### Screening of crystals that contain tin for a specified minimum direct gap

The aim was to find, among 12 crystals that contain tin, a crystal whose minimum direct gap equals 2.1 eV to within 0.1 eV. Each candidate was calculated in turn using r2SCAN in VASP. The geometries were taken from earlier relaxations performed with PBE. The following table gives the known mean atomic mass of each candidate.

<table>
<tr><th>candidate</th><th>structure</th><th>mean atomic mass (u)</th></tr>
<tr><td>Ge3SnSe3S</td><td>R3m</td><td>75.70</td></tr>
<tr><td>Si2GeSnO8</td><td>P2/m</td><td>31.29</td></tr>
<tr><td>Tl2SnAs2S6</td><td>P-3</td><td>79.06</td></tr>
<tr><td>BaSn2PbO6</td><td>Pmm2</td><td>67.79</td></tr>
<tr><td>GeSnTe2</td><td>R-3m</td><td>111.63</td></tr>
<tr><td>SnSiO4</td><td>Cmmm</td><td>35.13</td></tr>
<tr><td>Si3GeSn2N8</td><td>Pm</td><td>36.17</td></tr>
<tr><td>MgZnSn2O6</td><td>Pmc2_1</td><td>42.31</td></tr>
<tr><td>Rb2SnCl6</td><td>Fm-3m</td><td>55.82</td></tr>
<tr><td>BaZr2SnO6</td><td>Pmm2</td><td>53.45</td></tr>
<tr><td>Si14GeSn</td><td>Amm2</td><td>36.53</td></tr>
<tr><td>Si2Sn</td><td>Imm2</td><td>58.29</td></tr>
</table>

For crystals that contain tin, previous calculations indicate that those with a higher mean atomic mass mostly have a smaller minimum direct gap, and the next candidate was chosen on this basis.

The initial candidate was Tl2SnAs2S6, whose minimum direct gap came out at 1.4 eV. With the result below the target, the search moved to BaSn2PbO6, whose mean atomic mass is lower at 67.79 u, and obtained 2.1 eV. This crystal thus satisfies the target of 2.1 eV and concludes the search.